## Setting the strain normal to the plane of AlInO3 (P6_3/mmc) through the choice of biaxial strain in the (0001) plane

We want the biaxial strain in the (0001) plane at which AlInO3 (P6_3/mmc) has a strain normal to the plane of -0.610 %, to within 0.100 %. The runs use PET-OMAD-S in UPET. The available settings are -1.5, -0.75, +0.75 and +1.5 %. There are no runs at any other setting.

The first run is at +1.5 % and gives -1.274 %. We know that a crystal that is stretched in a plane usually gets thinner across it. With the current value too low, that points to +0.75 %, and the run there gives -0.627 %. This lies within the tolerance of the target, and the search is done.